The aim is to find the pressure at which the lattice parameter c of Ru (hcp) reaches 4.2575 Å, within 0.0020 Å. Calculations with PBE in VASP 6.6.1 are used to answer this. Calculations are available only at 0, 2.5, 5, 7.5 and 10 GPa, so the question can be answered only for these settings.

Starting at 0 GPa, the calculation returns 4.2955 Å. It is known that pressure usually shortens the lattice parameters. With the current value too high, the search therefore continues at 5 GPa, where the result is 4.2756 Å. A straight line through the last two runs reaches the target at about 9.5 GPa. The nearest available setting is 10 GPa, which gives 4.2571 Å. This lies within the tolerance, and the search ends.